## Li2InSn (Heusler): volume per atom against pressure

At which pressure does the volume per atom of Li2InSn (Heusler) reach 17.35 Å³, to within 0.10 Å³? Calculations with r2SCAN in VASP 6.6.1 answer this. The choice is restricted to 0, 2, 4, 6 and 8 GPa.

Starting at 2 GPa, the value comes out at 18.58 Å³. The value so far is too high. Since pressure lowers the volume per atom, the next setting is 4 GPa, on the side this points to. It gives 17.85 Å³. A straight line through the last two runs reaches the target at about 5.4 GPa. The nearest available setting, 6 GPa, gives 17.31 Å³. The result is within the tolerance. The search is complete after three runs.